Among 12 crystals of two elements, we searched for one with a minimum direct gap of 11.0 eV, within 0.3 eV, calculating the minimum direct gap with PBE0@PBE in GPAW 26.7.0 for one candidate at a time. The calculations were carried out on structures relaxed with PBEsol. Each candidate is listed below together with its known mean atomic mass.

\begin{tabular}{lrr}
\hline
candidate & structure & mean atomic mass (u) \\
\hline
BaCl2 & P-62m & 69.4 \\
RbBr & CsCl type & 82.7 \\
YF3 & P-3m1 & 36.5 \\
SnF2 & fluorite & 52.2 \\
MgSe & wurtzite & 51.6 \\
Al2Se3 & Cc & 58.2 \\
Sr2Si & Pnma & 67.8 \\
Li2Se & antifluorite & 31.0 \\
MgF2 & fluorite & 20.8 \\
AuCl & I4\_1/amd & 116.2 \\
SiO2 & P4\_32\_12 & 20.0 \\
SiO2 & Fddd & 20.0 \\
\hline
\end{tabular}

Among crystals of two elements, a higher mean atomic mass had mostly gone with a smaller minimum direct gap in earlier results, and this was used to select the next candidate.

1. For RbBr, calculated first, the minimum direct gap came out as 6.3 eV.
2. The result fell short of the target, so a candidate with a lower mean atomic mass was calculated next. For YF3, with 36.5 u, the result was 10.9 eV.

This crystal was therefore identified as the one sought, and the search ended after two runs.